**Setting the band gap of Ge4SnTe4S (R3m) by varying the strain along [11-20] under uniaxial stress**

We ask at which strain along [11-20] under uniaxial stress the band gap of Ge4SnTe4S (R3m) reaches 0.459 eV, within 0.006 eV. We answer this with rev-vdW-DF2 calculations in Quantum ESPRESSO. Calculations are available only at 0, +0.5, +1 and +1.5 %.

At +0.5 %, the first calculation yields 0.546 eV. The result lies above the target. A second run at +1 % is needed to find the direction. It yields 0.508 eV. A linear estimate from the last two runs points to about +1.64 %. We run the closest available setting, +1.5 %. This yields 0.456 eV. The target is met at +1.5 %, with 0.456 eV. The search used three runs in total.